The question for Si2Ge3Sn (I-4m2) is which biaxial strain in the (001) plane puts its in-plane stress at -1.9 GPa, allowing 0.2 GPa either way. We find out with PBEsol calculations in VASP 6.6.1. Calculations were possible only at -1.5, -0.75, +0.75 and +1.5 %.

The first run, at +1.5 %, gives 1.8 GPa. The value so far is too high. Since more stretching needs more tensile stress, the next setting should lie on the side that corrects this, so we try +0.75 %, which gives 0.9 GPa.

A linear estimate from the last two runs puts the target near -1.58 %, so we run at -1.5 %, the closest setting available, and get -2.0 GPa. The result is within the tolerance, so the search is complete after three runs in total.